What biaxial strain in the (001) plane puts the mean nearest-neighbour distance of Mo2SbS2 (P2_1/m) at 2.424 Å? Within 0.001 Å is good enough. We try settings one by one with PBEsol in Quantum ESPRESSO 7.5. Runs are possible at -3, -2, -1 and 0 %. That's the full list.

At 0 %, the result is 2.442 Å. That's our starting point. So far the value is too high. We know that stretching a crystal usually moves its atoms apart. So the next setting is -2 %. It gives 2.430 Å.

Draw a straight line through the last two runs. It hits the target at about -3.0 %. The nearest setting we can use is -3 %. There we get 2.424 Å. That does it. The value at -3 % is 2.424 Å, within range of 2.424 Å.